Goal: among 10 crystals that contain scandium, one with an elastic constant C11 of 49.26 GPa, within 5.00 GPa. The elastic constant C11 is calculated per candidate with MACE-MPA-0 in MACE.

For each candidate the volume per atom is already known from previous calculations, as shown below.

| candidate | structure | volume per atom (Å³) |
|---|---|---|
| Sc3In2N5 | R3m | 15.3 |
| ScPbSe2I | I-4m2 | 35.7 |
| TmSc | WC type | 27.3 |
| ScNiAs | half-Heusler | 16.4 |
| Sc3S2 | R-3m | 19.5 |
| Sc3PO7 | R3m | 13.5 |
| Sc2GaInSe6 | P-6m2 | 26.2 |
| ScIrSi3 | I4mm | 16.2 |
| ScTi2BiO6 | R3 | 12.1 |
| RbScZnN2 | P-4m2 | 19.5 |

Earlier results for crystals that contain scandium show that those with a larger volume per atom mostly have a lower elastic constant C11. This guides the choice of the next candidate.

The search begins with ScTi2BiO6, which gives 224.00 GPa.

The value is too high. ScPbSe2I, with a larger volume per atom of 35.7 Å³, comes next and gives 49.65 GPa.

This is the crystal the search was looking for.